Which biaxial strain in the (100) plane gives NiCuO2 (I4_122) a mean nearest-neighbour distance of 1.894 Å, within 0.001 Å? Runs with PBEsol in SIESTA settle it. The available settings are 0, +1, +2 and +3 %, and no others can be run.

First run: 0 %, result 1.885 Å. The value so far is too low. Since stretching a crystal usually moves its atoms apart, the next setting is +2 %. It gives 1.894 Å. Close enough to the target. Search finished after two runs.